# Target strain normal to the plane for Si3Ge (R3m): a search over biaxial strain in the (0001) plane

At which biaxial strain in the (0001) plane does the strain normal to the plane of Si3Ge (R3m) come to 0.8 %, within 0.1 %? Calculations with Tersoff, run in LAMMPS 22 Jul 2025, are used to settle this. Runs are possible only at the following settings: -1.5, -0.75, +0.75 and +1.5 %.

The first run, at -0.75 %, gives 0.4 %.

It is known that a crystal that is stretched in a plane usually gets thinner across it. With the value so far too low, the workflow continues on the side this indicates and calculates -1.5 %, which yields 0.8 %.

The value is close enough to the target, and the workflow ends the search at this point.